Target: an electron affinity of 2.01 eV, within 0.05 eV. Candidates: 8 films with (10-10) faces. Method: PBE in CP2K 2026.2, one calculation per candidate. Each candidate's band gap is available from earlier work, summarised here:

```
candidate,crystal structure,film,band gap (eV)
GeSn(10-10),P-3m1,"3.8 Å, H-capped",0.4
ZnSe(10-10),wurtzite,10.5 Å,1.6
CdTe(10-10),wurtzite,4.0 Å,1.9
V2Tl4O7(10-10),P-3m1,10.5 Å,2.7
NaInO2(10-10),R-3m,5.7 Å,0.7
Mg2Zn3SnSe3S3(10-10),P31m,12.1 Å,1.5
Cs2BrCl(10-10),R-3m,8.9 Å,2.8
SiSnC2(10-10),P6_3mc,5.8 Å,0.4
```

The choice is guided by a trend seen earlier for films with (10-10) faces: those with a larger band gap tend to have a smaller electron affinity. Candidate one is ZnSe(10-10), and it gives 4.06 eV. The result is above the target. Moving to a larger band gap, we try Cs2BrCl(10-10) (2.8 eV), which gives 1.98 eV. This is the crystal we were looking for, found after two runs.